Among 8 crystals that contain lead, we seek one whose formation energy is −0.25 eV/atom, to within 0.06 eV/atom. Runs in the unnamed plane-wave code with PBE give the formation energy candidate by candidate. Earlier calculations supply the volumes per atom listed here for all candidates.

| candidate | structure | volume per atom (Å³) |
|---|---|---|
| SiGe3Sn6Pb2 | C2 | 32.83 |
| GePb3TeSe3 | Cm | 30.94 |
| RuPbO3 | cubic perovskite | 12.70 |
| Ni3SnPbS2 | R-3m | 17.65 |
| CdPbSe2 | P3m1 | 34.72 |
| TiSnPb2O6 | Pmm2 | 13.84 |
| VPbO3 | cubic perovskite | 11.82 |
| BaMnPbBi | Imm2 | 33.09 |

For crystals that contain lead, earlier results link a larger volume per atom to a higher formation energy in most cases. The search uses this to pick candidates.

The first candidate is Ni3SnPbS2, with a formation energy of −0.35 eV/atom. The result falls short of the target. We move to a larger volume per atom and pick GePb3TeSe3 (30.94 Å³), which gives −0.42 eV/atom. For GePb3TeSe3, the value moves the wrong way. The volume per atom alone does not settle the outcome. Since the value is too low, we choose BaMnPbBi, whose volume per atom is larger at 33.09 Å³. Its result is −0.22 eV/atom. That is within the tolerance, so this crystal is the one sought. The search stops here.